**Finding the biaxial strain in the (0001) plane that gives ZrTe2 (CdI2 type) a chosen density**

Suppose we need the density of ZrTe2 (CdI2 type) to be 6.610 g/cm³, within 0.020 g/cm³. We find the biaxial strain in the (0001) plane that achieves this by calculating with PBE+D3(BJ) in GPAW at one setting after another. The calculations can only be run at the following settings: -2, -1, 0, +1 and +2 %.

To start, we try 0 %, which gives 6.832 g/cm³. The result so far is too high. Since stretching a crystal usually lowers its density, the next setting should lie on the side that corrects this, so we ran +1 %, which gave 6.726 g/cm³. Assuming the result changes linearly through the last two runs, the target lies at about +2.1 %. Using the nearest possible setting, +2 %, we obtain 6.623 g/cm³. The value is within the tolerance, which completes the search after three runs.